### On the choice of share of Sc replaced by Lu that gives YSc3O6 (R3) a desired static permittivity

This section follows a search for the share of Sc replaced by Lu that gives YSc3O6 (R3) a static permittivity of 17.4, within 0.2, the static permittivity being calculated with PBEsol in VASP. Only the settings 0, 33.3, 66.7 and 100 % are open to calculation, which means that the value in question has to be located within this fixed set.

The first run, at 100 %, gives 14.9.

Since the first run used a boundary setting and fell short of the target, there was no choice about the direction in which to proceed. The following run, with 33.3 %, gave 17.5. The value is within the tolerance, so the search stops at this point.